Which of these 11 crystals that contain germanium has a band gap of 1.91 eV, within 0.08 eV? To find out, we calculate the band gap candidate by candidate, with PBE0 in PySCF. We take the crystal structures as relaxed earlier with PBEsol. The following table shows the mean atomic mass for all candidates, taken as known.

| candidate | structure | mean atomic mass (u) |
|---|---|---|
| Si2Ge | P-3m1 | 42.9 |
| SiGe | P6_3mc | 50.4 |
| HfNiGe | half-Heusler | 103.3 |
| GeS2 | I-42d | 45.6 |
| Ge3SnSe4 | Cmmm | 81.6 |
| Si3Ge5 | P-43m | 55.9 |
| Ge5Sn3 | P3m1 | 89.9 |
| Si5Ge | P3m1 | 35.5 |
| GeSnTe2 | Cm | 111.6 |
| SiGe | R3m | 50.4 |
| Si5Ge3 | P3m1 | 44.8 |

To choose among the candidates, we use a trend seen in earlier results for crystals that contain germanium: those with a higher mean atomic mass mostly show a smaller band gap. Our starting candidate is Ge3SnSe4. Its band gap turns out to be 0.00 eV. We are below the target, and a crystal with a lower mean atomic mass comes next: Si5Ge, at 35.5 u. Its result is 2.01 eV. The last two results give a linear estimate. The target should lie at a mean atomic mass of about 37.8 u. Among those left, Si2Ge is closest at 42.9 u. It yields 1.90 eV. This is close enough to the target, so we have found the crystal in question.